Which strain along [0001] under uniaxial stress brings the density of In3As2P (P3m1) to 5.15 g/cm³, give or take 0.01 g/cm³? Runs with PET-OMat-S in UPET settle it. The available runs cover -2, -1, 0, +1 and +2 % and nothing in between.

Starting from 0 %, the calculation gives 5.09 g/cm³.

It is known that stretching a crystal usually lowers its density. With the current value too low, the search moves to -2 % and obtains 5.15 g/cm³.

This result falls inside the tolerance, and the search stops here.